The question is at which biaxial strain in the (001) plane the band gap of SiGe2SnO8 (Pm) reaches 1.622 eV, within 0.010 eV. Calculations with PBEsol in CP2K 2026.2 answer it. The available settings are limited to -1, -0.5, 0, +0.5 and +1 %.

We begin with a run at 0 %. This gives 1.550 eV. This is too low. With one run, the right direction is unknown. The second run uses -0.5 %. Its result is 1.623 eV. This value is close enough to 1.622 eV. The search ends after two runs. By interpolation, the setting for exactly 1.622 eV is about -0.493 %.